The question was at which number of layers the mean nearest-neighbour distance of PbSe (Cmcm) would reach 2.8210 Å, within 0.0008 Å. Calculations with rev-vdW-DF2 in VASP were used to answer it. Only the settings 1, 2, 3 and 4 layers were open to calculation.

At 3 layers, the first calculation yielded 2.8362 Å.

The value was too high. Since one run alone did not indicate the direction, a second one followed at 4 layers, giving 2.8382 Å.

The last step had gone the wrong way, so the next run was made on the other side, at 1 layer. It gave 2.8215 Å.

Since the value was within the tolerance, the search concluded, having required three runs in all.